We search 13 crystals of two elements for one with a maximum zone-centre phonon frequency without LO shift of 223.47 cm⁻¹, allowing 10.00 cm⁻¹ either way. Each candidate is calculated on its own, with MACE-MPA-0 in MACE 0.3.16. For every candidate, the mean atomic mass is known in advance:

| candidate | structure | mean atomic mass (u) |
|---|---|---|
| Ag3Pd | I4/mmm | 107.51 |
| TiB | rock salt | 29.34 |
| ScFe5 | P6/mmm | 54.03 |
| Fe7W | Im-3m | 71.84 |
| Al3Cu4 | I4/mmm | 47.88 |
| Re3P | I-42m | 147.40 |
| RuP2 | Pnnm | 54.34 |
| Pd3Ru | Cu3Au type | 105.08 |
| Al5Co | P4/mmm | 32.31 |
| Ge3Sn | P6_3mc | 84.15 |
| TaW3 | Cu3Au type | 183.12 |
| LiH | rock salt | 3.97 |
| SnC | zinc blende | 65.36 |

For crystals of two elements, a higher mean atomic mass mostly goes with a lower maximum zone-centre phonon frequency without LO shift, as earlier results show. That helps us decide which candidate to try.

Our first candidate, Al3Cu4, gives 331.19 cm⁻¹. Too high. So we look for a higher mean atomic mass and choose Ge3Sn, at 84.15 u. Its result is 239.32 cm⁻¹. If we draw a straight line through the last two results, the target falls at a mean atomic mass of about 90.41 u. The closest remaining candidate is Pd3Ru (105.08 u), which gives 188.54 cm⁻¹. This search ends without finding the crystal we wanted. According to the results so far and the rule we used to choose candidates, its mean atomic mass should lie between 84.15 u and 105.08 u. None of the untried candidates has a mean atomic mass in that range. Over all three runs, the closest result was the one for Ge3Sn, at 239.32 cm⁻¹.